# Tuning the Fermi velocity of Pd (fcc) by biaxial strain in the (110) plane

Sought: the biaxial strain in the (110) plane at which Pd (fcc) has a Fermi velocity of 3.285 ×10⁵ m/s, within 0.020 ×10⁵ m/s. Calculated with revPBE in FLEUR MaX-R8.1. The structures used here were relaxed with PBEsol in advance. The available settings are limited to -3, -2, -1 and 0 %.

Starting at 0 % gives 2.927 ×10⁵ m/s.
Run one, at the limit of the range, gave too low a value, which leaves the settings on one side. Of these, -1 % is next and yields 2.978 ×10⁵ m/s.
Going further, to -2 %, gives 3.098 ×10⁵ m/s.
The last two runs, joined by a straight line, put the target at about -3.6 %. The run at -3 %, nearest available, gives 3.293 ×10⁵ m/s.
The result is within the tolerance, and the search stops.